Ca2FeClO3 (P4/nmm): setting the volume per atom by biaxial strain in the (001) plane

This section looks for the biaxial strain in the (001) plane that brings the volume per atom of Ca2FeClO3 (P4/nmm) to 15.053 Å³ within 0.004 Å³. Each run is a SevenNet-l3i5 calculation in SevenNet. Runs can only be done at the following settings: -1, 0, +1 and +2 %.

Starting at +2 %, we obtain 15.230 Å³. The result so far is too high. Since stretching a crystal usually gives it more volume, the next run uses +1 %, which gives 15.122 Å³. A straight line through the last two runs reaches the target at about +0.4 %. The nearest setting available is 0 %, which gives 15.055 Å³. This is within the tolerance of the target, so the search stops here.